## Search among crystals that contain hafnium for a specified formation energy

For a set of 11 crystals that contain hafnium, a candidate with a formation energy of -1.512 eV/atom, within 0.100 eV/atom, was sought. The calculations were performed with VASP and PBEsol, one candidate at a time. The mean nearest-neighbour distance of each candidate, as known from earlier calculations, is listed in the following table.

```
candidate	structure	mean nearest-neighbour distance (Å)
KHf2BiO6	Amm2	2.128
ScHf3N	Cmcm	2.345
HfNbAl6	Cmmm	2.725
Hf3GeO8	Immm	1.974
HfSnSe4	Imma	2.674
HfNb5N6	R32	2.189
Hf3Bi2S3	P-62m	2.614
HfTiN2	P3m1	2.167
Zr4Hf2TiNbO16	Imm2	2.036
ZrHf3O8	P1	2.057
BaSrHfPbO6	F-43m	2.238
```

The choice of the next candidate was based on earlier results for crystals that contain hafnium, according to which a larger mean nearest-neighbour distance is mostly accompanied by a higher formation energy. The search was started with ZrHf3O8, giving -3.658 eV/atom. A crystal with a larger mean nearest-neighbour distance was required, since the result was too low. For HfSnSe4, with 2.674 Å, the calculation yielded -0.781 eV/atom. The result lay above the target. Accordingly, a candidate with a smaller mean nearest-neighbour distance was selected, namely Hf3Bi2S3 (2.614 Å), which gave -0.852 eV/atom. This result is too high, so a crystal with a smaller mean nearest-neighbour distance was chosen next: ScHf3N, whose mean nearest-neighbour distance is 2.345 Å. It gave -0.804 eV/atom. With ScHf3N, the result departed from the target despite the rule of thumb, so the mean nearest-neighbour distance is evidently not decisive on its own. The search was then continued. A crystal with a smaller mean nearest-neighbour distance was required, since the result was too high. For HfNb5N6, with 2.189 Å, the calculation yielded -1.455 eV/atom. This crystal is therefore the one that was sought, and the search was ended.